Among 9 crystals that contain selenium, one with a minimum direct gap of 0.734 eV to within 0.070 eV was sought. Candidates were calculated one at a time with r2SCAN in VASP. Before these calculations, the structures had been relaxed with PBEsol. Below, the candidates are listed together with their mean atomic mass, which is known beforehand.

| candidate | structure | mean atomic mass (u) |
|---|---|---|
| ZnPb4Se5 | I-4m2 | 128.90 |
| LiZr2BiSe6 | Pmm2 | 87.22 |
| BaBeSe2 | P3m1 | 76.07 |
| MgCd2Se2S | Cmc2_1 | 73.19 |
| MgZnSe2 | Pmn2_1 | 61.91 |
| YAlSe3 | R-3c | 70.56 |
| SnPb4Se5 | R-3m | 134.24 |
| TlBiSe2 | R-3m | 142.83 |
| AgBiSe2 | R-3m | 118.70 |

The choice of candidates was guided by earlier results for crystals that contain selenium, in which those with a higher mean atomic mass mostly show a smaller minimum direct gap. The search opens with SnPb4Se5, whose minimum direct gap comes out at 0.290 eV. Since the value is below the target, the next choice is AgBiSe2, whose mean atomic mass is lower at 118.70 u. The result is 1.092 eV. The linear estimate based on the last two results is a mean atomic mass of about 125.64 u. Of the candidates not yet calculated, ZnPb4Se5 (128.90 u) lies nearest and yields 0.768 eV. This crystal is therefore the one sought, and the search ends here.